Ag (fcc): the pressure that gives a mean nearest-neighbour distance of 2.843 Å within 0.004 Å is sought. Each run uses PBEsol in VASP. The available settings are 0, 3, 6, 9 and 12 GPa, and no others can be run.

The first calculation, at 12 GPa, returns 2.790 Å.

As pressure usually brings the atoms closer together, a value that is too low calls for a step toward 9 GPa. That run gives 2.806 Å.

Straight-line estimate: 2.1 GPa. Next run at 3 GPa, the nearest available, returns 2.843 Å.

Close enough to the target of 2.843 Å. Search finished.